**Screening crystals that contain gallium for a desired mean nearest-neighbour distance**

Which of 13 crystals that contain gallium has a mean nearest-neighbour distance of 1.846 Å, within a tolerance of 0.030 Å? To answer this, the mean nearest-neighbour distance of individual candidates is calculated in turn with SevenNet-0+D3(BJ) in SevenNet. The table below gives the mean atomic mass of the candidates, known before the search begins.

\begin{tabular}{lrr}
\hline
candidate & structure & mean atomic mass (u) \\
\hline
AlGaSbAs & Pmm2 & 73.35 \\
Al3GaO6 & R-3 & 24.67 \\
GaInN2 & R3m & 53.14 \\
TaNbGa2O8 & Cm & 45.11 \\
GaBP2 & P-4m2 & 35.62 \\
AlGaSbP & I2\_12\_12\_1 & 62.36 \\
ScAlGaN3 & Cc & 30.61 \\
GaAlAs2 & P-4m2 & 61.64 \\
GaInP2 & Cm & 61.62 \\
AlGaO3 & C2/m & 28.94 \\
NbGaO4 & C2/m & 37.77 \\
Al2GaSb3 & P3m1 & 81.49 \\
Al2GaInSe6 & R3 & 71.23 \\
\hline
\end{tabular}

For crystals that contain gallium, previous results suggest that the mean atomic mass and the mean nearest-neighbour distance tend to rise together: those with a higher mean atomic mass mostly have a larger mean nearest-neighbour distance. This serves as a guide in the present search.

The calculation for GaAlAs2, taken first, gives 2.453 Å.

The result is above the target, which points to a crystal with a lower mean atomic mass. For Al3GaO6, with a mean atomic mass of 24.67 u, the value obtained is 1.873 Å.

The deviation from the target lies within the tolerance. This crystal is accordingly the one sought, found after two runs.